Here we search 13 crystals that contain tantalum for a Debye temperature of 422 K, to within 10 K. Each candidate is calculated in turn with MACE-MPA-0, using MACE 0.3.16.

Already known for all candidates is the mean atomic mass, listed below.

```
candidate,mean atomic mass (u)
Ta3Te4 (P6_3/m),150.5
TaW2CN2 (Amm2),98.1
Ta4NbMo (C2/m),152.1
Mg2TaPt3 (P4/mmm),135.8
HfTaWC3 (Imm2),96.6
HfTaNbRu3 (P4mm),125.9
Ta2AsP (P-6m2),116.9
TiTa2NbN4 (P2/m),69.8
TaNbAl6 (C2/m),54.5
TaSbO5 (P1),54.7
TaNbO4 (Pmn2_1),56.3
Ta3Nb4VC8 (Cm),66.3
ZrTi2TaSi4 (Pm),60.0
```

In earlier results for crystals that contain tantalum, a lower Debye temperature mostly came with a higher mean atomic mass, so the mean atomic mass serves as a guide.

The search opens with HfTaNbRu3, and the result is 246 K.

Too low, so the next pick has a lower mean atomic mass. That is TiTa2NbN4, at 69.8 u, and it comes out at 425 K.

This is the crystal we were looking for, found after two runs.